Calculations with HSE06+D4 in the unnamed plane-wave code, one candidate at a time, are used to find which of 8 crystals that contain sulfur has a minimum direct gap of 3.112 eV, within 0.080 eV. These calculations start from structures that had already been relaxed with PBEsol.

The mean atomic mass is already known for every candidate, as listed below.

| candidate | mean atomic mass (u) |
|---|---|
| ZnS (R3m) | 48.7 |
| In2CS (P3m1) | 68.4 |
| LiCuS (P4_2/mmc) | 34.2 |
| ZnGa2S4 (I-42m) | 47.6 |
| Ag2S (Pn-3m) | 82.6 |
| Cu3PSe2S2 (C2) | 55.5 |
| Li2S (Pn-3m) | 15.3 |
| Cu2S (Pn-3m) | 53.1 |

Among crystals that contain sulfur, a higher mean atomic mass mostly goes with a smaller minimum direct gap, according to earlier results. This helps us choose the next candidate. Our first choice is Cu2S, which gives 2.569 eV. Since the value is too low, we look for a lower mean atomic mass. ZnGa2S4, at 47.6 u, gives 3.161 eV. Since this crystal meets the target, the search is finished after two runs.